I looked for a maximum zone-centre phonon frequency without LO shift of 936.46 cm⁻¹, within 20.00 cm⁻¹, among 12 crystals of space group P2/m. Each candidate was calculated in turn, using PBE in VASP. Here are the candidates with their known mean atomic masses:

```json
[
  {"candidate": "InCu2BiO4", "mean atomic mass (u)": 64},
  {"candidate": "ScGaCu2O4", "mean atomic mass (u)": 38},
  {"candidate": "ScAlCu2O4", "mean atomic mass (u)": 33},
  {"candidate": "Sc5InN6", "mean atomic mass (u)": 35},
  {"candidate": "Zr3GeO8", "mean atomic mass (u)": 40},
  {"candidate": "RuOsAs4", "mean atomic mass (u)": 98},
  {"candidate": "CrFeB8", "mean atomic mass (u)": 19},
  {"candidate": "Ti4Si3Ge", "mean atomic mass (u)": 44},
  {"candidate": "ScInCu2O4", "mean atomic mass (u)": 44},
  {"candidate": "YSc2InN4", "mean atomic mass (u)": 44},
  {"candidate": "Ta2VMn", "mean atomic mass (u)": 117},
  {"candidate": "LaScF6", "mean atomic mass (u)": 37}
]
```

Earlier results for crystals of space group P2/m show that those with a higher mean atomic mass mostly have a lower maximum zone-centre phonon frequency without LO shift. I used that to pick the next candidate. First up was Zr3GeO8. The result was 751.64 cm⁻¹. The result was below the target. So I went to a lower mean atomic mass and chose CrFeB8 (19 u). That gave 942.63 cm⁻¹. That matches 936.46 cm⁻¹ within the tolerance. This is the one. It took two runs.